The task is to find, among 10 gallium-doped crystals, a crystal with a substitution energy of 1.52 eV to within 0.06 eV. Each candidate is calculated in turn with r2SCAN in the unnamed plane-wave code.

The change in volume per atom of each candidate is known from earlier calculations and is listed in the following table.

```
candidate   crystal structure                      defect  change in volume (%)
Zn2CdSb2P4              P-42m  Ga-doped, cell of 36 atoms                -0.395
AlPt3              Cu3Au type  Ga-doped, cell of 32 atoms                 0.184
WMoSi2C4                 P3m1  Ga-doped, cell of 32 atoms                 1.043
Cd2AsP3                    C2  Ga-doped, cell of 24 atoms                -0.824
AlFeCo2               Heusler  Ga-doped, cell of 32 atoms                 0.094
TiAl3              Cu3Au type  Ga-doped, cell of 64 atoms                -0.062
NaLiSn4As4               P2/m  Ga-doped, cell of 30 atoms                -0.203
GeSn2C                     Cm  Ga-doped, cell of 36 atoms                -1.558
WMoSi2Ge2                Cmmm  Ga-doped, cell of 36 atoms                -0.035
Ni2Ge                P6_3/mmc  Ga-doped, cell of 36 atoms                -0.055
```

For gallium-doped crystals, earlier results indicate that the substitution energy is mostly higher where the change in volume per atom is larger, and the search made use of this. The first candidate is Ga-doped AlFeCo2, whose substitution energy comes out as 0.56 eV. To raise the result, we choose a crystal with a larger change in volume per atom, Ga-doped WMoSi2C4 at 1.043 %, which gives 1.56 eV. Its value matches the target of 1.52 eV within the tolerance, so this crystal is the one the search was looking for.